**A prescribed density for Si5GeN8 (Pm) and the biaxial strain in the (001) plane required to reach it**

The biaxial strain in the (001) plane at which the density of Si5GeN8 (Pm) attains 3.644 g/cm³, to within 0.010 g/cm³, is to be determined. For this purpose, calculations are carried out with PBEsol using VASP 6.6.1. The settings open to calculation are restricted to -1.5, 0, +1.5 and +3 %.

A first calculation is made at 0 %, giving 3.580 g/cm³. Because the current result is too low and stretching a crystal usually lowers its density, the search proceeds to -1.5 %. The value found there is 3.649 g/cm³. Since this falls within the tolerance, the search is complete, two runs having been made.